We want the biaxial strain in the (001) plane at which Al3SbP2 (I-4m2) has a c-axis lattice thermal conductivity at 300 K of 15.62 W/(m K), give or take 0.04 W/(m K). The runs below use PET-OMat-S+D3(BJ) in UPET. For this one, runs can be done at -0.8, 0, +0.8 and +1.6 % and nowhere in between.

Starting at 0 %, the run gives 15.53 W/(m K).

This falls short of the target. To find out which way to move, the next run is at −0.8 %, and it comes out at 15.74 W/(m K). So the search finishes without a setting that works. The target 15.62 W/(m K) lies between the values for the adjacent settings −0.8 % and 0 %, and neither is within tolerance. 0 % is the nearer of the two at 15.53 W/(m K). Drawing a straight line between them gives an estimate of about −0.34 %.